For Ga4Sb3P (P-43m), the share of Ga replaced by Al is sought at which the volume per atom comes to 26.748 Å³, with a tolerance of 0.020 Å³. Each run is an r2SCAN calculation in the unnamed plane-wave code. Calculations are available only at 0, 25, 50, 75 and 100 %.

The initial run is made at 25 % and gives 26.619 Å³.

The result lies below the target. To find out which way to move, a second run is made at 0 %, giving 26.487 Å³.

A straight line through the previous two results crosses the target at about 49 %. Taking the nearest available setting, 50 %, yields 26.745 Å³.

This lies within the tolerance, and the search ends after three runs.

All runs described in this section are collected in the following table, in the order in which they were performed.

| share replaced (%) | volume per atom (Å³) |
|---|---|
| 25 | 26.619 |
| 0 | 26.487 |
| 50 | 26.745 |